The question is which of 11 crystals that contain sodium has a maximum zone-centre phonon frequency without LO shift of 469.50 cm⁻¹, within 30.00 cm⁻¹. The maximum zone-centre phonon frequency without LO shift is calculated for one candidate at a time with MACE-MPA-0 in MACE.

Here is the mean atomic mass of every candidate, which is already available.

```
candidate  structure  mean atomic mass (u)
NaAu4Bi2        R-3m                 175.5
Na5In3O4        Cmmm                  43.6
NaLiNi4O6      P-3m1                  30.1
NaScO2      I4_1/amd                  25.0
NaLiNb2O6         R3                  31.2
NaAgIBr          R3m                  84.4
Na2SeO          P31m                  35.2
KNa2LiO2        I4mm                  20.7
NaLaZr2O6      I-42m                  44.0
NaSn2BiO6       P4mm                  56.5
NaLiTa2S6       Cmmm                  58.4
```

In crystals that contain sodium, the mean atomic mass and maximum zone-centre phonon frequency without LO shift have tended to move in opposite directions in earlier results: a higher mean atomic mass mostly means a lower maximum zone-centre phonon frequency without LO shift. That guides the search.

The first candidate, Na5In3O4, gives 387.12 cm⁻¹.

Too low, so the next choice is NaLiNi4O6, whose mean atomic mass is lower at 30.1 u. The result is 440.06 cm⁻¹.

So this is the one, and the search ends after two runs.